Finding the biaxial strain in the (0001) plane that gives Zr3HfCN3 (R3m) a wanted volume per atom

We want to find the biaxial strain in the (0001) plane at which the volume per atom of Zr3HfCN3 (R3m) reaches 12.10 Å³, within 0.03 Å³. To answer this, we run calculations with PET-MAD-S 1.6 in UPET 0.3.1. For this question, the available settings are -1.2, 0, +1.2 and +2.4 %, and we cannot compute any values in between.

We begin with a run at 0 %, which gives 12.29 Å³.

The current value is too high, and stretching a crystal usually gives it more volume. The next setting is therefore -1.2 %. It returns 12.10 Å³.

Since the value is within the tolerance, the search ends.